## Target volume per atom of SrCl2 (fluorite): search over biaxial strain in the (110) plane

Calculations with PBEsol in VASP were used to determine the biaxial strain in the (110) plane at which the volume per atom of SrCl2 (fluorite) reaches 27.60 Å³, within 0.03 Å³. No settings other than -1, -0.5, 0, +0.5 and +1 % were considered in the calculations.

At −1 %, the first run yields 27.27 Å³.

The next run used −0.5 %, which gave 27.41 Å³. This setting was chosen on the side indicated by physics, since stretching a crystal usually gives it more volume and the preceding value was too low.

The target is estimated at about +0.18 % by a straight line through the two latest runs. The nearest setting that can be used is 0 %, and it gives 27.55 Å³.

The last step went the right way but not far enough, so +0.5 %, further on, is taken next. It gives 27.68 Å³.

The closest result, 27.55 Å³, was obtained with 0 %, but it lies outside the tolerance, as does the result for the other neighbouring setting. Of the two settings, 0 % and +0.5 %, neither reaches 27.60 Å³, which lies between their results. Linear interpolation gives about +0.19 %.